**Finding a crystal with a given band gap among crystals that contain sulfur**

Here it is shown how one of 14 crystals that contain sulfur can be found with a band gap within 0.100 eV of 1.975 eV. Each calculation is made with DD-r2SCANH in the unnamed code and covers a single candidate. For the relaxation of the crystal structures, which was done before these calculations, HSE06 had been used. The following table lists the mean atomic mass of each candidate, which is already known.

```
candidate            mean atomic mass (u)
AgGaS2 (I-42d)                       60.4
Ba2HfSe2S2 (I4/mmm)                  96.5
CdS (zinc blende)                    72.2
InCu2BS4 (I-4)                       47.6
Mg2CdS3 (Cc)                         42.9
WMoS6 (P4/n)                         59.0
AgGaS2 (P3m1)                        60.4
Al2GaAg3S6 (P31m)                    53.3
AlAgS2 (P3m1)                        49.7
MgS (zinc blende)                    28.2
ZnGeS3 (R-3)                         46.8
Li2InBS4 (I-4)                       33.5
LiAgB2S4 (I-4)                       33.1
Zn2HgS3 (P1)                         71.3
```

Among crystals that contain sulfur, a higher mean atomic mass has mostly been found together with a smaller band gap in earlier results. The search is guided by this rule.

To begin with, the band gap of InCu2BS4 is calculated. It is 2.510 eV.

This result is too high, so a crystal with a higher mean atomic mass is chosen next: WMoS6, whose mean atomic mass is 59.0 u. It gives 2.019 eV.

This crystal is therefore the one that was looked for, and the search is complete.